Target volume per atom for BaNi3O4 (Cmmm): search over biaxial strain in the (001) plane

This search targets a volume per atom of 13.983 Å³, within 0.020 Å³, for BaNi3O4 (Cmmm), varying the biaxial strain in the (001) plane. All runs use r2SCAN+rVV10 in the unnamed code. Runs can be performed at -4.5, -3, -1.5 and 0 %, and at no other setting.

Starting at 0 %, the calculation returns 14.316 Å³. It is known that stretching a crystal usually gives it more volume. As the value was too high, the search moved to −3 %, and the result was 13.976 Å³. The deviation from the target is within the tolerance. The search therefore ends.